Matching a target ionisation energy within sheets that contain chlorine

This search goes through 12 sheets that contain chlorine to find one with an ionisation energy of 8.3 eV, within 0.1 eV. The ionisation energy is calculated for one candidate at a time, using PBE0@PBE in GPAW 26.7.0. Before these calculations, all structures were relaxed with PBE+D3(BJ). The table below lists the band gap for each candidate, as found in earlier calculations.

```
candidate           form  band gap (eV)
LiBiBr2Cl2      5 layers          4.162
ZnCdCl4     single layer          6.225
LiBiCl4         2 layers          4.527
AlCl3       single layer          7.777
MgCdCl4     single layer          6.495
HfNCl       single layer          4.042
CdCl2       single layer          6.027
GaTeCl      single layer          3.782
MgZnCl4         2 layers          6.789
CdBiClO2        2 layers          4.819
NbS2Cl2         2 layers          3.127
MgCl2           2 layers          8.043
```

For sheets that contain chlorine, earlier results suggest that the band gap and the ionisation energy tend to rise together: a larger band gap mostly means a higher ionisation energy. That guides which candidate to try.

Our first calculation is for LiBiBr2Cl2. The result is 7.7 eV. That is too low. The next candidate, CdBiClO2, has a larger band gap (4.819 eV) and gives 8.3 eV. So this crystal matches within the tolerance, and the search stops here.